Aim: among 13 crystals that contain aluminium, find one with a maximum zone-centre phonon frequency without LO shift of 359.2 cm⁻¹ (tolerance 20.0 cm⁻¹). Each candidate is calculated in turn with PBEsol, using VASP 6.6.1. Previously calculated mean nearest-neighbour distance per candidate:

| candidate | structure | mean nearest-neighbour distance (Å) |
|---|---|---|
| TaAlSn2O6 | Fm-3m | 2.086 |
| Al2CuAuS4 | I-4 | 2.293 |
| Ti3AlN | Pm-3m | 2.213 |
| TiAlCuIr | F-43m | 2.615 |
| AlNiCu | P3m1 | 2.458 |
| LuAlP2 | P3m1 | 2.433 |
| Al4Cu | I4/mmm | 2.684 |
| Al2InBN4 | P-42m | 1.771 |
| Al2BP3 | P3m1 | 2.168 |
| RbHf2AlO6 | P4/mmm | 2.023 |
| SrLiAlF6 | P312 | 1.908 |
| Cs2AlAgF6 | Fm-3m | 2.149 |
| Al3W2 | I4/mmm | 2.647 |

Guide for the search: among crystals that contain aluminium, the mean nearest-neighbour distance and the maximum zone-centre phonon frequency without LO shift have mostly moved in opposite directions in earlier results, a larger mean nearest-neighbour distance going with a lower maximum zone-centre phonon frequency without LO shift.

First candidate: Al2BP3, maximum zone-centre phonon frequency without LO shift 703.7 cm⁻¹. Too high, so next a crystal with a larger mean nearest-neighbour distance: Al4Cu (mean nearest-neighbour distance 2.684 Å), which gives 316.8 cm⁻¹. A straight line through the last two results puts the target at a mean nearest-neighbour distance of about 2.627 Å. Nearest of those left is TiAlCuIr, at 2.615 Å, and it gives 306.1 cm⁻¹. The result for TiAlCuIr moved away from the target, against the rule of thumb, so mean nearest-neighbour distance is not all that counts. Carrying on. Since the last result is too low, tried AlNiCu (a smaller mean nearest-neighbour distance, 2.458 Å) and got 346.4 cm⁻¹. This is the crystal sought (target 359.2 cm⁻¹). Search stopped after four runs.